Which of 8 crystals of space group C2/c has a minimum direct gap of 1.169 eV, within 0.100 eV? The minimum direct gap is calculated with LDA in VASP for one candidate at a time. From earlier calculations, the mean nearest-neighbour distances of the candidates are as follows.

| candidate | mean nearest-neighbour distance (Å) |
|---|---|
| PdAs2 | 2.41 |
| K2Pb2Se5 | 2.80 |
| K2Sn2Se5 | 2.70 |
| CaCdSi2O6 | 1.74 |
| CaZnSi2O6 | 1.73 |
| K2Ge2Se5 | 2.53 |
| Rb2Cr2O7 | 1.84 |
| CaMgSi2O6 | 1.72 |

Earlier results for crystals of space group C2/c show that those with a larger mean nearest-neighbour distance mostly have a smaller minimum direct gap. This relation guides the choice among the candidates. First, CaMgSi2O6 is calculated. Its minimum direct gap comes out as 5.248 eV. Since the value is too high, K2Pb2Se5 is chosen next for its larger mean nearest-neighbour distance of 2.80 Å. It yields 1.088 eV. It is thus the crystal that was looked for.